Search among crystals that contain hafnium for a target band gap

The question addressed was which of 8 crystals that contain hafnium would have a band gap of 5.1 eV with a tolerance of 0.2 eV. Calculations with r2SCAN+D3(BJ) in the unnamed code were performed on one candidate at a time.

Values of the mean nearest-neighbour distance for each candidate were available from earlier calculations and are listed in the following table.

```
candidate         mean nearest-neighbour distance (Å)
SrHfO3 (P4/mbm)                                  2.18
Hf2SiGeO8 (I-4)                                  1.78
Zr2HfWO8 (P-4m2)                                 2.07
HfTaNbC3 (Imm2)                                  2.24
HfO2 (Pca2_1)                                    2.06
HfNbCN (C2)                                      2.21
HfZnO3 (R-3)                                     2.03
HfNbCN (P2/m)                                    2.24
```

The choice of candidates was guided by earlier results for crystals that contain hafnium, in which the band gap was mostly smaller where the mean nearest-neighbour distance was larger.

The search began with HfNbCN (C2), which gave a band gap of 0.0 eV. The value lay below the target, so the search moved to a smaller mean nearest-neighbour distance. For HfZnO3, with 2.03 Å, the calculation gave 4.7 eV. Being too low, the result led to the choice of Hf2SiGeO8, a crystal with a smaller mean nearest-neighbour distance of 1.78 Å, which yielded 5.3 eV. This result identified the crystal that had been sought, after three runs.